A search among crystals of four elements for a given effective electron mass

Among 10 crystals of four elements, the target is an effective electron mass of 0.23 mₑ to within 0.01 mₑ. Calculations use LDA in CP2K and treat one candidate at a time.

Earlier calculations already provide the minimum direct gap for each candidate. These values are:

```
candidate,structure,minimum direct gap (eV)
Sc2AlGaN4,R3m,1.31
Ga2CuPS2,I-4m2,0.37
Ti2BrN2Cl,Pmm2,0.49
ZrTiPb2O6,Amm2,2.07
AlGaInN3,P3m1,0.95
ZrGePb2N4,Cm,2.25
Zn3Hg2SeS4,Imm2,0.42
AlCuI3Br,Cm,0.78
YAl3In2N6,Cm,1.74
ScGa2InO6,R3,2.92
```

For crystals of four elements, earlier results indicate that the effective electron mass is mostly larger where the minimum direct gap is larger. The choice of candidates follows this trend.

1. First, ZrTiPb2O6 is calculated. Its effective electron mass is 0.28 mₑ.
2. Above target, so the search moves to YAl3In2N6, with a smaller minimum direct gap (1.74 eV), and obtains 0.23 mₑ.

The search therefore ends: this is the crystal sought.